### Selecting from crystals that contain phosphorus by longitudinal speed of sound

Target: longitudinal speed of sound of 4.678 km/s ± 0.100 km/s among 9 crystals that contain phosphorus. Candidates are calculated one by one with PBE+D3(BJ) in CP2K 2026.2. The candidates and their mean nearest-neighbour distances, as found in earlier calculations, are as follows.

| candidate | structure | mean nearest-neighbour distance (Å) |
|---|---|---|
| Al4AsP3 | Amm2 | 2.3728 |
| AlP | rock salt | 2.5052 |
| In3SbP2 | Imm2 | 2.6042 |
| Al2AsP | R3m | 2.3869 |
| Ga4SbPN2 | I-42m | 2.1723 |
| Sr3BiP | Pm-3m | 3.1012 |
| In3AsP2 | P3m1 | 2.5728 |
| Ga4As3P | P-43m | 2.4165 |
| Al5As3P2 | R3m | 2.4001 |

Earlier results for crystals that contain phosphorus show that those with a larger mean nearest-neighbour distance mostly have a lower longitudinal speed of sound. This guides the choice of the next candidate.

The first candidate is Sr3BiP. Its longitudinal speed of sound comes out as 3.813 km/s. Too low. In3SbP2, whose mean nearest-neighbour distance is 2.6042 Å, is smaller in mean nearest-neighbour distance and gives 4.214 km/s. Too low, so a crystal with a smaller mean nearest-neighbour distance is next: In3AsP2 (mean nearest-neighbour distance 2.5728 Å). It gives 4.467 km/s. The result is too low. Moving to a smaller mean nearest-neighbour distance, AlP at 2.5052 Å gives 7.756 km/s. Outcome of the search: no match. By the guiding rule and the data, the wanted mean nearest-neighbour distance lies between 2.5052 Å and 2.5728 Å, and no untried candidate has a value between these two. Runs made: four runs. Closest value: 4.467 km/s, for In3AsP2.